This section locates, by PBEsol calculations in VASP 6.6.1, the biaxial strain in the (11-20) plane for which the volume per atom of CdZnS2 (P3m1) equals 21.364 Å³ within 0.030 Å³. Calculations are available only at -3, -2, -1 and 0 %.

At 0 %, the first calculation yields 21.924 Å³. It is known that stretching a crystal usually gives it more volume. As the result was too high, the search moved to -2 % and obtained 21.525 Å³. A straight line through the last two runs reaches the target at about -2.8 %. The nearest available setting, -3 %, gives 21.347 Å³. This meets the target: at -3 %, the value is 21.347 Å³.